## Finding the biaxial strain in its plane at which HfIN (single layer) reaches a given film height

At which biaxial strain in its plane would the film height of HfIN (single layer) come to 6.965 Å, within 0.009 Å? This was determined by optB88-vdW calculations in VASP. Only the settings -2, -1, 0, +1 and +2 % were available for the runs.

A first calculation was made at -1 %. The result was 7.006 Å. The value was above the target. Since one run gave no direction, a second run followed at -2 %, giving 7.053 Å. Following a straight line through the last two points, the target was expected at about -0.1 %. The next run, at 0 %, gave 6.960 Å. This was within the tolerance of the target, and the search ended after three runs.